Search over pressure for the volume per atom of Ge2SnTe3 (P4/mmm)

Calculations with PBE in CP2K were used to find the pressure at which the volume per atom of Ge2SnTe3 (P4/mmm) came to 25.711 Å³, to within 0.200 Å³. Runs were available for 0, 2, 4, 6 and 8 GPa, and only for these.

A first run was made at 2 GPa. It gave 28.320 Å³. It is known that pressure lowers the volume per atom. With the value too high, 6 GPa was chosen next and gave 26.534 Å³. Taking a straight line through the previous two runs, the target lay at about 7.8 GPa. 8 GPa was the nearest setting available and gave 25.814 Å³. With 25.814 Å³ at 8 GPa, the target of 25.711 Å³ was met. In total, three runs were made.

Every run mentioned above appears in the table that follows, ordered as it was carried out.

| pressure (GPa) | volume per atom (Å³) |
|---|---|
| 2 | 28.320 |
| 6 | 26.534 |
| 8 | 25.814 |